### Finding the share of V replaced by Cr that gives V (bcc) a chosen bulk modulus

For V (bcc), which share of V replaced by Cr gives a bulk modulus of 276.38 GPa, within 4.00 GPa? We answer this with calculations in VASP 6.6.1, using r2SCAN. Only the settings 0, 25, 50, 75 and 100 % are available for calculation.

Starting at 100 %, we obtain 285.19 GPa. With the first setting already at the limit of the range and its result too high, every remaining candidate lies on one side. Next in line is 50 %, with a result of 240.34 GPa. The target lies between the results at 50 % and at 100 %, so the next run is at 75 %, between the two. It gives 263.89 GPa. The search ends without a setting that fits. Between 75 % and 100 %, which sit next to each other among the available settings, the results bracket 276.38 GPa but both miss the tolerance. The nearer one is 100 %, giving 285.19 GPa, and a straight-line estimate places the target at about 90 %.